**Which share of Se replaced by Te gives AlCuSeS (P-4) the volume per atom I want**

I wanted the share of Se replaced by Te at which AlCuSeS (P-4) has a volume per atom of 22.12 Å³, to within 0.10 Å³. To find it, I ran PBEsol in VASP 6.6.1. I have 0, 25, 50, 75 and 100 % to choose from when setting up runs, and nothing in between.

At 25 % the result is 20.25 Å³. Too low so far. With only one point the direction is unclear, so the second run is at 75 %, giving 21.52 Å³.

Drawing a straight line through the last two results puts the target near 99 %. So next is 100 %, giving 22.19 Å³. The target of 22.12 Å³ is met within the tolerance, and the search stops.